**Looking for a crystal with a chosen ionisation energy among films that contain aluminium**

My aim was to find a crystal among 11 films that contain aluminium with an ionisation energy of 5.860 eV, allowing a deviation of 0.040 eV. Each candidate was calculated separately with r2SCAN+D4 in VASP. The crystal structures used here had already been relaxed with PBE. The table below lists the band gap of each candidate, taken from earlier calculations.

```
candidate,crystal structure,film,band gap (eV)
Al2PN(110),–,"8 Å, N at the surface",1.0
Al8BiSbAs4P2(11-20),–,"8 Å, Bi at the surface",1.2
Al4SbAs2P(11-20),–,"8 Å, Sb at the surface",1.2
Al2S3(10-11),R-3c,5.0 Å,2.4
Al2O3(0001),R-3c,4.4 Å,4.1
Al2SbP(110),–,"8 Å, Sb at the surface",0.4
Al5SbAsP3(100),–,"8 Å, Sb at the surface",1.5
AlP(110),–,"8 Å, P at the surface",1.8
Al2AsP(110),–,"8 Å, As at the surface",1.5
AlB2P3(110),Cmc2_1,10.3 Å,1.3
Al5As2P3(100),–,"8 Å, As at the surface",1.7
```

For films that contain aluminium, earlier results suggest that the ionisation energy is mostly higher when the band gap is larger. I used this rule to pick candidates.

1. The first candidate I calculated was Al8BiSbAs4P2(11-20), and its ionisation energy came out as 5.237 eV.
2. To bring the result up, I went to Al2S3(10-11), which has a larger band gap (2.4 eV). Its result was 6.503 eV.
3. A linear estimate from the last two results pointed to a band gap of about 1.8 eV. I picked AlP(110), with 1.8 eV, as the closest remaining crystal and obtained 6.054 eV.
4. This was too high, so I chose a crystal with a smaller band gap next: Al5SbAsP3(100), whose band gap is 1.5 eV. It gave 5.687 eV.
5. I drew a straight line through my last two results, which reaches the target at a band gap of roughly 1.6 eV. I therefore chose Al5As2P3(100), whose band gap is 1.7 eV, and got 5.889 eV.

That meets the target of 5.860 eV within the tolerance, so this is the crystal I wanted, found after five runs.